This section searches for the pressure that brings the mean nearest-neighbour distance of AlIn7As6P2 (Pm) to 2.55 Å, to within 0.01 Å, using PBE calculations in Quantum ESPRESSO. For this question the available settings are 0, 2, 4 and 6 GPa. No other values can be computed.

A first run is made at 4 GPa. It gives 2.53 Å. Here the value is too low, and pressure usually brings the atoms closer together. This points to 0 GPa as the next setting, which yields 2.59 Å. Following a straight line through the last two runs, the target lies near 2.7 GPa. The next run uses 2 GPa, the nearest setting, and gives 2.56 Å. This is within the tolerance of the target, so the search ends after three runs.

The table below lists every run described above, in the order in which it was made.

| pressure (GPa) | mean nearest-neighbour distance (Å) |
|---|---|
| 4 | 2.53 |
| 0 | 2.59 |
| 2 | 2.56 |